NiRu (R-3m) with the thickness of a film with (10-10) faces varied to match a required density of states near the Fermi level

Task: find the thickness of a film with (10-10) faces that gave NiRu (R-3m) a density of states near the Fermi level of 2.07 states/eV per atom, to within 0.02 states/eV per atom. The calculations were done with PBE in GPAW. Only 3.8, 4.5, 5.3 and 6.1 Å were open to calculation, so the answer had to be chosen from among these values.

At 6.1 Å, the first calculation gave 1.85 states/eV per atom.

With the first run at the end of the available range and its result too low, every remaining candidate lay on one side. We took 5.3 Å next and obtained 2.01 states/eV per atom.

That step moved in the right direction but fell short, so we went on to 4.5 Å and obtained 2.06 states/eV per atom.

The result was close enough to 2.07 states/eV per atom, within the tolerance, and the search stopped here.